**Determination of the strain along [0001] under uniaxial stress that yields a target maximum zone-centre phonon frequency without LO shift in MgSnO3 (R3c)**

This section determines the strain along [0001] under uniaxial stress at which the maximum zone-centre phonon frequency without LO shift of MgSnO3 (R3c) equals 671 cm⁻¹ to within 1 cm⁻¹, using PBEsol calculations in VASP 6.6.1. The set of settings at which runs are possible is limited to -3, -2, -1 and 0 %.

Starting at 0 %, the calculation returns 667 cm⁻¹. The search began at an extreme of the available settings. The value obtained there was too low, which leaves only settings on one side. Of these, -1 % is taken next and gives 671 cm⁻¹. Since this is within the tolerance, the search terminates here, having required two runs.